Matching a target surface energy across films with (11-20) faces

For 15 films with (11-20) faces, r2SCAN calculations in VASP 6.6.1 determine the surface energy one crystal at a time until one matches 1.3 J/m² within 0.1 J/m². The table below shows the mean nearest-neighbour distance of each candidate, as found in earlier calculations.

| candidate | crystal structure | film | mean nearest-neighbour distance (Å) |
|---|---|---|---|
| Pb5Se2S3(11-20) | R-3m | 4.2 Å | 2.749 |
| CdPbSeS(11-20) | R3m | 4.0 Å | 2.594 |
| NaLaO2(11-20) | R-3m | 5.4 Å | 2.325 |
| ZnPbS2(11-20) | R3m | 3.9 Å | 2.363 |
| ZrVC2(11-20) | R-3m | 6.2 Å | 1.997 |
| ZnHgTeS(11-20) | P3m1 | 8.6 Å | 2.416 |
| Al3GaBiAs3(11-20) | R3m | 6.2 Å | 2.481 |
| Al2CO(11-20) | P-6m2 | 3.5 Å | 1.890 |
| NbVCO(11-20) | R3m | 7.6 Å | 1.988 |
| MgO(11-20) | wurtzite | 5.0 Å | 1.917 |
| Ga2InSbAs2(11-20) | P3m1 | 6.4 Å | 2.528 |
| GaInAs2(11-20) | R3m | 4.2 Å | 2.451 |
| Y2C(11-20) | R-3m | 5.3 Å | 2.312 |
| Zn2TeS(11-20) | R3m | 6.1 Å | 2.362 |
| HgSe(11-20) | wurtzite | 4.4 Å | 2.560 |

Among films with (11-20) faces, a larger mean nearest-neighbour distance mostly goes with a lower surface energy, according to earlier results. The search uses this to pick candidates.

First, we calculate Ga2InSbAs2(11-20) and obtain 0.5 J/m². Too low, so we choose NaLaO2(11-20), whose mean nearest-neighbour distance is smaller at 2.325 Å. Its result is 1.3 J/m². That matches the target of 1.3 J/m² within the tolerance, and the search ends after two runs.